## Which of the crystals that contain beryllium has the wanted minimum optical phonon frequency?

This search goes through 10 crystals that contain beryllium, calculating one minimum optical phonon frequency at a time with PBEsol in VASP 6.6.1, until one comes within 4.00 cm⁻¹ of 79.15 cm⁻¹. The table below lists the mean atomic mass of each candidate, which is already known.

| candidate | mean atomic mass (u) |
|---|---|
| K2Be2AsP (P-6m2) | 33.7 |
| BeS2 (Cccm) | 24.4 |
| BeCd3Se2S2 (P3m1) | 71.0 |
| ZnBeS2 (Pmc2_1) | 34.6 |
| BeFeNiSi (F-43m) | 37.9 |
| Be2GeSnP4 (I-4) | 41.7 |
| BeCd2HgTe4 (Pmm2) | 118.1 |
| ZnBeTeSe (Pmm2) | 70.2 |
| CsBe2BO3F2 (R32) | 27.5 |
| BeSnSb2 (I-42d) | 92.8 |

Among crystals that contain beryllium, earlier results suggest that the minimum optical phonon frequency is mostly lower when the mean atomic mass is higher. The search makes use of this trend. The first candidate is BeS2, with a minimum optical phonon frequency of 119.97 cm⁻¹. The value lies above the target. We therefore choose a crystal with a higher mean atomic mass, namely Be2GeSnP4 (41.7 u), which gives 111.75 cm⁻¹. From a linear estimate, a mean atomic mass of about 110.3 u should hit the target. Of the remaining crystals, BeCd2HgTe4 is closest at 118.1 u, and its result is 24.11 cm⁻¹. Drawing a straight line through the previous two points, the target should be near a mean atomic mass of 70.1 u. The nearest remaining candidate is ZnBeTeSe, at 70.2 u, which gives 81.19 cm⁻¹. Since this is close enough to 79.15 cm⁻¹, we have found the crystal and stop here after four runs.